### Finding the strain along [100] under uniaxial stress at which B3AsN2 (I-4m2) reaches a chosen minimum direct gap

For B3AsN2 (I-4m2), the question is what strain along [100] under uniaxial stress gives a minimum direct gap of 1.254 eV, within 0.020 eV. Runs at different settings were calculated in VASP 6.6.1 with r2SCAN+rVV10. Before these calculations, the crystal structures were relaxed with PBEsol, which is another method. Only a fixed set of settings is available for the runs, namely -3, -2, -1 and 0 %.

A first run is made at -3 %, and it gives 0.762 eV. Since the first result was too low and it came from the setting at the very end of the range, the search had to move in the only direction left. This led to -2 %, which gave 0.944 eV. A linear estimate from the last two runs gives about -0.3 %. The next run is therefore made at 0 %, the nearest available setting, and gives 1.241 eV. The result is within the tolerance, so the search is complete after three runs.